# Searching among films with (11-20) faces for a given surface energy

Calculations with PBE in GPAW 26.7.0 are used to search 9 films with (11-20) faces for one whose surface energy comes to 0.348 J/m², allowing a deviation of 0.040 J/m², with one candidate calculated at a time.

As a starting point, the table below collects the mean nearest-neighbour distance of each candidate, as obtained in earlier calculations.

```
candidate,crystal structure,film,mean nearest-neighbour distance (Å)
In2Bi(11-20),P6_3/mmc,8.3 Å,3.19
Cd2TeSe(11-20),P3m1,9.1 Å,2.68
BeTe(11-20),wurtzite,14.0 Å,2.42
InN(11-20),wurtzite,7.2 Å,2.12
Al3SbAsP(11-20),P3m1,6.2 Å,2.45
Si5C(11-20),P3m1,7.2 Å,2.11
AlCuO2(11-20),P6_3/mmc,4.3 Å,1.82
Ti2NCl(11-20),P-6m2,4.5 Å,2.13
In2Te3(11-20),R-3m,8.6 Å,2.83
```

Earlier results for films with (11-20) faces show that those with a larger mean nearest-neighbour distance mostly have a lower surface energy, and this trend guides the choice of candidates.

For the first candidate, InN(11-20), the result is 1.248 J/m². With the value too high, the next choice is In2Te3(11-20), which has a larger mean nearest-neighbour distance of 2.83 Å and gives 0.240 J/m². A straight line through the last two results puts the target at a mean nearest-neighbour distance of about 2.75 Å. Among the remaining candidates, Cd2TeSe(11-20) comes nearest, with 2.68 Å, and it gives 0.171 J/m². The outcome for Cd2TeSe(11-20) goes against the rule of thumb, since it lies further from the target, and so the mean nearest-neighbour distance cannot be all that matters. The search carries on. Because the value is below the target, BeTe(11-20) is tried next, since its mean nearest-neighbour distance of 2.42 Å is smaller. It returns 0.368 J/m². The search therefore ends with this crystal, which matches the target of 0.348 J/m² after four runs.